Tuning the density of NbN (WC type) through the strain along [11-20] under uniaxial stress

We searched for the strain along [11-20] under uniaxial stress that gave NbN (WC type) a density of 8.42 g/cm³, within 0.01 g/cm³. The calculations used PBEsol in the unnamed plane-wave code. Runs were possible only at -2, -1, 0, +1 and +2 %.

At 0 %, the first run gave 8.33 g/cm³. The current value was too low. The next step followed from the fact that stretching a crystal usually lowers its density. We chose -2 %. It gave 8.43 g/cm³. That met the tolerance. The search was over after two runs.